Which of 13 point defects in crystals that contain silicon has a maximum gap near the Fermi level of 1.65 eV, within 0.10 eV? The maximum gap near the Fermi level is calculated with r2SCAN in VASP 6.6.1, one candidate at a time. Earlier calculations provide the distance to the site's neighbours for each candidate, as listed in the table.

```json
[
  {"candidate": "ScNbSi2O8", "crystal structure": "I-4m2", "defect": "Ta-doped, cell of 48 atoms", "mean distance to neighbours (Å)": 2.1148},
  {"candidate": "Mg2Si", "crystal structure": "antifluorite", "defect": "Al-doped, cell of 48 atoms", "mean distance to neighbours (Å)": 2.6315},
  {"candidate": "Si", "crystal structure": "Cmcm", "defect": "Mo-doped, cell of 36 atoms", "mean distance to neighbours (Å)": 2.4500},
  {"candidate": "SiGe", "crystal structure": "R3m", "defect": "4.76% P", "mean distance to neighbours (Å)": 2.3607},
  {"candidate": "Si5GeN8", "crystal structure": "R-3m", "defect": "S-doped, cell of 28 atoms", "mean distance to neighbours (Å)": 2.1728},
  {"candidate": "Si3Ge4Sn3", "crystal structure": "Cm", "defect": "P-doped, cell of 30 atoms", "mean distance to neighbours (Å)": 2.5596},
  {"candidate": "Al2SiO5", "crystal structure": "P-1", "defect": "V-doped, cell of 32 atoms", "mean distance to neighbours (Å)": 1.7805},
  {"candidate": "Ge2SiN4", "crystal structure": "I-42d", "defect": "Ga-doped, cell of 28 atoms", "mean distance to neighbours (Å)": 1.9135},
  {"candidate": "Si5Ge", "crystal structure": "Cm", "defect": "16.7% Sb", "mean distance to neighbours (Å)": 2.5814},
  {"candidate": "Si3Bi2O9", "crystal structure": "P6_3/m", "defect": "S-doped, cell of 28 atoms", "mean distance to neighbours (Å)": 2.1104},
  {"candidate": "SnSiO4", "crystal structure": "P-42_1m", "defect": "Ga-doped, cell of 24 atoms", "mean distance to neighbours (Å)": 1.9819},
  {"candidate": "SiC", "crystal structure": "zinc blende", "defect": "Cd-doped, cell of 54 atoms", "mean distance to neighbours (Å)": 2.1613},
  {"candidate": "SiGe5N8", "crystal structure": "Pm", "defect": "12.5% O", "mean distance to neighbours (Å)": 1.8887}
]
```

Earlier results for point defects in crystals that contain silicon show that those with a larger distance to the site's neighbours mostly have a smaller maximum gap near the Fermi level. This guides the choice of candidate.

The first candidate is Ga-doped SnSiO4. Its maximum gap near the Fermi level comes out at 3.31 eV. Since the result is too high, SiGe with 4.76% P comes next. Its distance to the site's neighbours of 2.3607 Å is larger. The calculation gives 0.56 eV. A straight line through the last two results puts the target at a distance to the site's neighbours of about 2.2106 Å. Of the crystals left, S-doped Si5GeN8 comes nearest, with 2.1728 Å. It gives 1.56 eV. The crystal matches the target within the tolerance. The search ends.